Using LAK in VASP, we calculate the band gap of 12 crystals that contain phosphorus one at a time until one comes to 2.07 eV, within 0.08 eV. Before these calculations, the structures were relaxed with a different method, PBE.

Each candidate comes with a known mean atomic mass, as listed below.

| candidate | structure | mean atomic mass (u) |
|---|---|---|
| MgGeP2 | I-42d | 40 |
| AlGa2P3O12 | C2 | 25 |
| Ga2AsP | R3m | 61 |
| InAgPCl | P3m1 | 72 |
| Ga2InBP4 | P3m1 | 49 |
| Mo2P | I4_1/amd | 74 |
| Al2In2AsP3 | R3m | 56 |
| Li2Zn2AsP | R3m | 42 |
| SnPbBiP | R3m | 141 |
| In4As2PN | R3m | 82 |
| TaP | I4_1md | 106 |
| GaInP2 | P-4m2 | 62 |

To choose the next candidate, we rely on a trend seen in earlier results for crystals that contain phosphorus: a higher mean atomic mass mostly comes with a smaller band gap.

1. Starting with InAgPCl, we get 1.52 eV.
2. That is too low, so next comes a crystal with a lower mean atomic mass: GaInP2, whose mean atomic mass is 62 u. It gives 1.69 eV.
3. Drawing a straight line through the last two points, we expect the target at a mean atomic mass of roughly 40 u. MgGeP2, with 40 u, is nearest among those left. Its result is 2.10 eV.

With this result inside the tolerance, the search has found its crystal after three runs.